Problem: at which biaxial strain in the (001) plane does the volume per atom of InBN2 (P-4m2) reach 9.968 Å³, to within 0.030 Å³? This is answered by calculations with PBE+D3 in Quantum ESPRESSO 7.5. The runs are restricted to -3, -2, -1 and 0 %, and no other settings are available.

Run 1 at −1 %: 9.889 Å³. The current result is too low. Given that stretching a crystal usually gives it more volume, 0 % is the sensible next choice, and it yields 10.021 Å³. So no available setting reaches 9.968 Å³ within the tolerance: −1 % and 0 % are neighbours whose results lie on either side of it. We settle on 0 %, the closer of the two, with 10.021 Å³. By linear interpolation the target corresponds to about −0.4 %.